Search among crystals that contain niobium for a given volume per atom

The task is to find, among 12 crystals that contain niobium, one with a volume per atom of 14.68 Å³ to within 0.20 Å³. Candidates are calculated one by one with PBE in VASP.

The following table gives the known mean atomic mass of every candidate.

```
candidate           mean atomic mass (u)
TiTaNbRu9 (P4mm)                     103
Sc2NbPbO6 (R32)                       49
Zr5NbC3N3 (P3m1)                      52
Ta2NbN3 (P-6m2)                       83
NbCr6Ru6B8 (P6/m)                     52
NbMo3 (Cu3Au type)                    95
Nb9Fe2Os4 (Cmm2)                     114
HfTi2NbO8 (Pm)                        41
TaNbP2 (Pmmn)                         84
Nb3Co4Si7 (Cmcm)                      51
LiScNb2O6 (P4/mmm)                    33
NbWCN (R3m)                           76
```

Among crystals that contain niobium, a higher mean atomic mass has mostly gone with a larger volume per atom in earlier results, and the choice is guided by this.

Starting with LiScNb2O6, one obtains 12.53 Å³.

The result falls short of the target. The next candidate is therefore Zr5NbC3N3, whose mean atomic mass is higher at 52 u, and it yields 12.33 Å³.

The value for Zr5NbC3N3 departs from the target rather than approaching it, so the mean atomic mass is only a partial guide. With the result below the target, NbWCN follows, having a mean atomic mass of 76 u, which is higher. Its result is 10.91 Å³.

The result for NbWCN moved away from the target, against the rule of thumb, so the mean atomic mass evidently does not decide the matter alone. With the result below the target, Nb9Fe2Os4 follows, having a mean atomic mass of 114 u, which is higher. Its result is 16.30 Å³.

A straight line through the last two results puts the target at a mean atomic mass of about 103 u. Of the candidates left, TiTaNbRu9 comes nearest (103 u), and it gives 14.61 Å³.

With the target of 14.68 Å³ met within the tolerance, the search ends here, after five runs, with this crystal.